Which strain along [0001] under uniaxial stress gives ScInN2 (P-3m1) a uniaxial stress of -8.2 GPa, to within 0.8 GPa? This is determined by calculations with PET-MAD-S 1.6 in UPET. Only the settings -2.4, -1.2, +1.2 and +2.4 % are available for runs.

A first calculation at +2.4 % yields 8.5 GPa. The current value is too high. Since more stretching needs more tensile stress, the next run uses -1.2 %, which gives -4.2 GPa.

From the last two runs, a linear estimate gives roughly -2.3 %. The closest setting that can be used is -2.4 %. It yields -8.4 GPa. That meets the target of -8.2 GPa. Search complete.